We search 15 crystals that contain tin for a bulk modulus of 18.7 GPa, within 4.0 GPa. Each candidate is calculated in turn with PBE+D3(BJ) in CP2K.

For each candidate, the formation energy from earlier calculations is shown in the table.

| candidate | formation energy (eV/atom) |
|---|---|
| RbKSn2O3 (R-3m) | -1.4312 |
| AuSn (NiAs type) | -0.1438 |
| Sn2SeS3 (P3m1) | -0.4192 |
| GeSn4C3 (P-43m) | 0.8480 |
| RbSnIBr2 (P4/mmm) | -1.3080 |
| GeSnS4 (I4_1/a) | -0.3926 |
| SrSn3 (Cu3Au type) | -0.4392 |
| LiMgSn (half-Heusler) | -0.1153 |
| SnC (wurtzite) | 0.8113 |
| CdSnAsP (R3m) | -0.0181 |
| SnP (rock salt) | -0.0703 |
| SnC (zinc blende) | 0.8142 |
| Sn2P (I4_1/amd) | 0.0190 |
| GeSn4C3 (P-4m2) | 0.8353 |
| CdSnTeSe (Pmm2) | -0.3941 |

For crystals that contain tin, a higher formation energy mostly goes with a higher bulk modulus. The choice of candidate follows this.

The search begins with Sn2P. The calculated bulk modulus is 62.6 GPa. This is too high. A crystal with a lower formation energy is next: SrSn3, with -0.4392 eV/atom. It gives 44.0 GPa. Drawing a straight line through the last two results gives a formation energy near -1.0625 eV/atom. Next is RbSnIBr2, with -1.3080 eV/atom. It gives 20.0 GPa. This crystal matches the target. No further candidates are needed.